### Dependence of the minimum optical phonon frequency of BaLiF3 (cubic perovskite) on the shear strain between [110] and [001] and choice of a working point

The question here is which shear strain between [110] and [001] gives BaLiF3 (cubic perovskite) a minimum optical phonon frequency of 126.29 cm⁻¹, to within 1.00 cm⁻¹. Calculations with optB88-vdW, run in SIESTA, are used to answer it. Calculations are available only at the following settings: 0, +1.5, +3 and +4.5 %.

Run 1 is made at +1.5 %. It gives 137.73 cm⁻¹. This is too high. One run does not show which way to move, so a second run is made at +4.5 %. It gives 122.28 cm⁻¹. The target is enclosed by the runs at +1.5 % and +4.5 %. A run at +3 %, inside that range, gives 126.66 cm⁻¹. With this the target of 126.29 cm⁻¹ is met within the tolerance, and the search is complete.